### The mean nearest-neighbour distance of MgAlInO4 (R3m) as a function of the strain along [0001] under uniaxial stress

For MgAlInO4 (R3m), we look for the strain along [0001] under uniaxial stress that brings the mean nearest-neighbour distance to 1.950 Å, allowing a tolerance of 0.001 Å. Each run is a PBEsol calculation in VASP 6.6.1. We are restricted here to a fixed set of settings, namely 0, +0.5, +1 and +1.5 %.

At 0 %, the first calculation yields 1.944 Å.

The result is too low. Physics helps with the next choice here: stretching a crystal usually moves its atoms apart. Following this, we move to +1 %, which gives 1.950 Å. The result is within the tolerance of the target value, so no further runs are needed. In total the search took two runs.